This search looks for the strain along [100] under uniaxial stress that gives Sn (I4_1/amd) a volume per atom of 27.500 Å³, with a tolerance of 0.009 Å³. All runs use r2SCAN in the unnamed plane-wave code. Runs are available only at -3.6, -2.4, -1.2 and 0 %.

Starting at 0 % gives a value of 27.565 Å³. It is known that stretching a crystal usually gives it more volume. The value so far being too high, -2.4 % was chosen next and gave 27.446 Å³. A linear estimate from the last two results puts the target near -1.3 %. The closest setting is -1.2 %, which gives 27.506 Å³. This lies within the tolerance of the target, so the search ends.

Below, each run appears in the order in which it was made.

| strain (%) | volume per atom (Å³) |
|---|---|
| 0 | 27.565 |
| -2.4 | 27.446 |
| -1.2 | 27.506 |